### The mean nearest-neighbour distance as a criterion for choosing among crystals that contain tantalum

Which of 12 crystals that contain tantalum has a mean nearest-neighbour distance of 1.95 Å, within 0.01 Å? The mean nearest-neighbour distance is calculated for one candidate at a time with SevenNet-l3i5 in SevenNet.

The table below lists the mean atomic masses of the candidates, which are already known.

| candidate | mean atomic mass (u) |
|---|---|
| HfTaCN (P3m1) | 96 |
| BaTaNO2 (P4/mmm) | 73 |
| Ta3NbO10 (Cm) | 57 |
| TiTaN2 (P4/mmm) | 64 |
| Ta5Si3 (P6_3/mcm) | 124 |
| TaAgO3 (cubic perovskite) | 67 |
| TaPb2AsO6 (Fm-3m) | 77 |
| Lu2TaNbO8 (P2) | 63 |
| NaLaTa2O7 (I-4m2) | 58 |
| Ta2NbPS10 (Pmm2) | 58 |
| TaCrN2 (P-3m1) | 65 |
| HfTaSiC (R3m) | 100 |

For crystals that contain tantalum, previous results link the two properties. A higher mean atomic mass usually comes with a larger mean nearest-neighbour distance. This guides the choice.

We begin with HfTaCN, which gives 2.25 Å.

The result exceeds the target. We therefore turn to NaLaTa2O7, whose mean atomic mass of 58 u is lower. Its value is 2.05 Å.

Too high a result points to a crystal with a lower mean atomic mass. The choice is Ta3NbO10, with 57 u. It yields 1.95 Å.

The result falls within the tolerance around the target. This crystal is therefore the one looked for, found after three runs.